Target: a strain normal to the plane of 1.19 % for AlCoCuAg (I-4m2), within 0.30 %, reached by adjusting the biaxial strain in the (001) plane. Each run is a PET-OMat-S calculation in UPET. Runs can be performed at the following settings only: -2, -1, +1 and +2 %.

A first run at -2 % gives 2.71 %.

The value so far is too high. Since a crystal that is stretched in a plane usually gets thinner across it, -1 % was run next. It gave 1.40 %.

This is within the tolerance of the target, and the search ends.